Choosing the biaxial strain in the (0001) plane that gives SiSn (P3m1) a target volume per atom

We search for the biaxial strain in the (0001) plane that gives SiSn (P3m1) a volume per atom of 27.920 Å³ within 0.070 Å³. The volume per atom is calculated with MACE-MPA-0 in MACE 0.3.16. Only the settings -1.5, 0, +1.5 and +3 % are available for calculation.

Run 1 is at 0 % and gives 27.435 Å³. The last result was too low. The relevant physical fact is that stretching a crystal usually gives it more volume. Accordingly, +3 % was chosen next. This run gave 28.407 Å³.

A straight line through the last two runs reaches the target at about +1.5 %. The nearest available setting is +1.5 %, which gives 27.919 Å³. With 27.919 Å³, the run at +1.5 % meets the target of 27.920 Å³. The search used three runs.